### Target lattice parameter b for As2H2C9S2Cl2 (P-1): a scan over pressure

We seek the pressure for which the lattice parameter b of As2H2C9S2Cl2 (P-1) equals 8.361 Å within 0.020 Å. The calculations are done with SCAN+rVV10 using VASP. Runs were possible only at the settings 0, 0.5, 1 and 2 GPa.

We begin at 2 GPa. The result is 8.053 Å. The value obtained so far is too low. Since pressure usually shortens the lattice parameters, the search moves to 0.5 GPa. This run gives 8.363 Å. The result is within the tolerance. No further runs are needed.